Pressure as a means of setting the volume per atom of ZnSn4Se5 (I4/mmm)

The aim here is to find the pressure for which ZnSn4Se5 (I4/mmm) has a volume per atom of 24.85 Å³, within 0.10 Å³, using PBEsol calculations in SIESTA. Runs are limited to 0, 1.5, 3 and 6 GPa, and no intermediate settings are available.

The first run, at 6 GPa, gives 23.37 Å³. Physically, pressure lowers the volume per atom. As the value so far is too low, the next run was made with 3 GPa, which yields 24.31 Å³. A straight line through the last two runs reaches the target at about 1.3 GPa. The nearest available setting is 1.5 GPa, which gives 24.89 Å³. This lies within the tolerance, and the search is complete after three runs in total.